Which of the crystals that contain zinc has the density of states near the Fermi level we are after?

Here the goal is a density of states near the Fermi level of 0.26 states/eV per atom, to within 0.01 states/eV per atom, and the candidates are 8 crystals that contain zinc. Using r2SCAN+D3(BJ) in the unnamed code, we calculate them one at a time.

Each candidate's mean atomic mass is known in advance, as the table shows:

```json
[
  {"candidate": "ZnSnN2", "structure": "P-6m2", "mean atomic mass (u)": 53.0},
  {"candidate": "ZnGeN2", "structure": "P-6m2", "mean atomic mass (u)": 41.5},
  {"candidate": "ZnCu2SnO4", "structure": "P4mm", "mean atomic mass (u)": 46.9},
  {"candidate": "ZnSiN2", "structure": "P-6m2", "mean atomic mass (u)": 30.4},
  {"candidate": "Zn2Al7", "structure": "P-31m", "mean atomic mass (u)": 35.5},
  {"candidate": "ZnSnO2", "structure": "C2/m", "mean atomic mass (u)": 54.0},
  {"candidate": "LiZnAuSn", "structure": "F-43m", "mean atomic mass (u)": 97.0},
  {"candidate": "ZnCuO2", "structure": "C2/m", "mean atomic mass (u)": 40.2}
]
```

Previous results give us a rule of thumb for crystals that contain zinc. When their mean atomic mass is higher, their density of states near the Fermi level is mostly lower, and this guides the choice.

Our first calculation, for ZnSnO2, gives 0.11 states/eV per atom. Since the value falls short, we look for a lower mean atomic mass and choose ZnSiN2, with 30.4 u. Its result is 0.26 states/eV per atom. With this result, the search is over: this is the crystal we wanted, found after two runs.